Using PBE in Quantum ESPRESSO, we look for the strain along [100] under uniaxial stress that gives Fe (I4/mmm) a volume per atom of 10.78 Å³, within 0.01 Å³. Only a discrete set of settings can be examined here, namely -1.6, -0.8, 0, +0.8 and +1.6 %.

At 0 %, the starting point, the result is 10.84 Å³. The value so far is too high. Since stretching a crystal usually gives it more volume, the next setting lies on the side that corrects this, and it is -1.6 %. It gives 10.72 Å³.

Drawing a straight line through the last two results, we expect the target at about -0.80 %. The closest setting we can use is -0.8 %. It gives 10.78 Å³. That is within the tolerance, and the search stops here.